### The pressure at which Ta2WC3 (C2/m) reaches the wanted lattice parameter a

In this part we want to find the pressure at which the lattice parameter a of Ta2WC3 (C2/m) reaches 13.541 Å, within 0.010 Å. To answer this we ran calculations with PET-MAD-S 1.6 in UPET. Only the settings 0, 5, 10 and 15 GPa were possible for the runs.

We started at 0 GPa and got 13.696 Å.

Our current value is too high. From physics we expect that pressure usually shortens the lattice parameters. Following that, we chose 10 GPa, and it gave 13.534 Å.

We stopped here, since this result is within the tolerance. In total the search took two runs.

Interpolated from our runs, the setting for exactly 13.541 Å is about 9.57 GPa.